The share of Zn replaced by Cd at which MgZn2TeSe2 (Cmc2_1) reaches a chosen lattice parameter b

This section determines the share of Zn replaced by Cd for which MgZn2TeSe2 (Cmc2_1) attains a lattice parameter b of 21.8566 Å, to within 0.0500 Å, using PBEsol calculations in VASP. Runs can be carried out only at 0, 25, 50, 75 and 100 %, so the answer has to be found among these settings.

The first calculation, at 0 %, gives 21.5514 Å.

With the first run at an extreme setting and its value too low, all remaining choices lay on one side. Of these, 50 % was taken next. Its result was 22.0389 Å.

The last two runs define a straight line that crosses the target at about 31 %. Of the available settings, 25 % is closest, and it yields 21.8711 Å.

This is close enough to the target to end the search, which took three runs in total.